**Screening crystals of four elements for a target mean nearest-neighbour distance**

The task is to find, among 11 crystals of four elements, a crystal whose mean nearest-neighbour distance is 2.333 Å, with a tolerance of 0.030 Å. Each candidate is calculated in turn using LDA in CP2K.

As a guide, the table below shows the mean atomic mass of each candidate, known beforehand.

| candidate | mean atomic mass (u) |
|---|---|
| Al2In2As3N (R3m) | 65.3 |
| ScAlGaN3 (Cm) | 30.6 |
| Ca2CuCl2O2 (I4/mmm) | 35.2 |
| YInGe2Te5 (P3m1) | 109.7 |
| CdCoSb2S2 (Pm) | 79.8 |
| ScGeSe2I (I-4m2) | 80.5 |
| ZnAg2SnS4 (I-42m) | 66.0 |
| Cr4GaInC2 (P-6m2) | 52.1 |
| B3SbAs2N2 (P3m1) | 41.5 |
| Mg2HgSeS2 (P3m1) | 65.4 |
| InBSbP (Pmm2) | 69.6 |

Since earlier results for crystals of four elements show the mean nearest-neighbour distance mostly to be larger when the mean atomic mass is higher, the candidates are chosen with this in mind.

The search begins with ZnAg2SnS4, for which the calculation gives 2.369 Å. As the result lies above the target, the next choice is Al2In2As3N, with a lower mean atomic mass of 65.3 u. It gives 2.336 Å. The result fits the target, so this is the crystal in question. In all, two runs were made.